The maximum zone-centre phonon frequency without LO shift of crystals of space group P-3m1 and a search for a chosen value

I tried to identify which of 13 crystals of space group P-3m1 has a maximum zone-centre phonon frequency without LO shift matching 635.36 cm⁻¹ within 30.00 cm⁻¹. For this I ran PBE calculations in VASP, one candidate at a time.

I started from earlier calculations of the mean nearest-neighbour distance, which I collected for all candidates in this table:

| candidate | mean nearest-neighbour distance (Å) |
|---|---|
| LuF3 | 2.204 |
| TaAlN2 | 2.098 |
| Cs3BrCl2 | 3.655 |
| ScInN2 | 2.297 |
| TaMoN2 | 2.208 |
| Ca2Li2Mg2O5 | 2.167 |
| AlGaCu2O4 | 1.902 |
| SrMg2N2 | 2.294 |
| AgAuSn2 | 2.857 |
| Cs2PtC2 | 2.257 |
| K3LiCr2O8 | 1.934 |
| NiCuTe2 | 2.680 |
| Ca2HN | 2.477 |

Among crystals of space group P-3m1, a larger mean nearest-neighbour distance mostly goes with a lower maximum zone-centre phonon frequency without LO shift, according to earlier results. This helped me decide which candidate to try.

I began the search with Cs3BrCl2 and obtained 94.29 cm⁻¹. Because the result was too low, I looked for a smaller mean nearest-neighbour distance and chose AgAuSn2 at 2.857 Å. I got 155.35 cm⁻¹. To bring the result up, I went to ScInN2, which has a smaller mean nearest-neighbour distance (2.297 Å). Its result was 606.78 cm⁻¹. This crystal is the one I was looking for, so the search ended there.